Picking a crystal by its electron affinity from sheets that contain selenium

Among 9 sheets that contain selenium, which reaches an electron affinity of 3.898 eV to within 0.060 eV? CP2K 2026.2 calculations with LDA, one candidate at a time, will tell. Table: band gap of each candidate, from earlier calculations.

```
candidate                       form  band gap (eV)
MoSe2        turned 180°, Se over Se           1.48
Ge8Te5Se3               single layer           0.72
SbAsTe2Se               single layer           0.34
ZrSe2                       2 layers           0.19
Bi3SbTe4Se2             single layer           0.75
GaBiTe2Se               single layer           0.62
Ge4TeSe3                single layer           0.79
Ga3SeS2                 single layer           2.17
Bi3SbTeSe5              single layer           0.69
```

Guide for the choice: in earlier results for sheets that contain selenium, the electron affinity was mostly smaller where the band gap was larger.

1. Starting with GaBiTe2Se, the electron affinity comes out at 4.661 eV.
2. The result is above the target. We move to a larger band gap and take MoSe2 (1.48 eV), which gives 3.922 eV.

The crystal fits the target 3.898 eV. The search is finished.